# Adjusting thickness of a film with (001) faces to reach a set mean nearest-neighbour distance for Fe (bcc)

Calculations with MACE-MPA-0 in MACE 0.3.16 are used to find the thickness of a film with (001) faces at which the mean nearest-neighbour distance of Fe (bcc) equals 2.482 Å to within 0.001 Å. Calculations are restricted to the settings 4.2, 9.9, 15.6 and 21.2 Å.

The initial calculation is made at 4.2 Å and returns 2.461 Å. With 15.6 Å, the next run gives 2.479 Å. This follows from the first run, which used the outermost setting and returned a value that was too low, so only one side of the range was left to search.

The change was in the right direction but too small, so 21.2 Å is run next and gives 2.482 Å. The search ends here, since the result is close enough to the target. Total: three runs.

Below is the complete list of runs, in the order in which they were performed.

| thickness (Å) | mean nearest-neighbour distance (Å) |
|---|---|
| 4.2 | 2.461 |
| 15.6 | 2.479 |
| 21.2 | 2.482 |